Control of distance to the site's neighbours in MnAlCo2 (Heusler) by share of Co replaced by Ni

Calculations with PBEsol in the unnamed plane-wave code are used to find the share of Co replaced by Ni that brings the distance to the site's neighbours of MnAlCo2 (Heusler) to 2.458 Å within 0.001 Å. Only the following settings can be evaluated: 0, 6.25, 12.5 and 25 %.

The first run, at 12.5 %, gives 2.456 Å. With the value too low and only one run available, the correct direction is unknown. A run at 6.25 % gives 2.454 Å. The result moved away from the target, so the direction is reversed. At 25 %, the value is 2.458 Å. This satisfies the tolerance, and the search is concluded.